**Finding the biaxial strain in the (100) plane that gives GeSe (Pnma) the band gap we want**

Our goal here is a band gap of 0.90 eV for GeSe (Pnma), within 0.03 eV. We vary the biaxial strain in the (100) plane and calculate each setting with HSE06@PBE in GPAW. We take the crystal structures as relaxed beforehand with rVV10, and compute everything here on top of them. We can only run calculations at -2, -1, 0, +1 and +2 %, so those are the settings we have to work with.

At 0 %, our first calculation gives 1.38 eV. We're above the target, but with a single run we can't tell which direction helps. So we run at +2 % and get 1.47 eV.

That moves the value the wrong way, so we try -2 % on the opposite side and get 0.91 eV. This one lands close enough to 0.90 eV, inside the tolerance, and the search ends.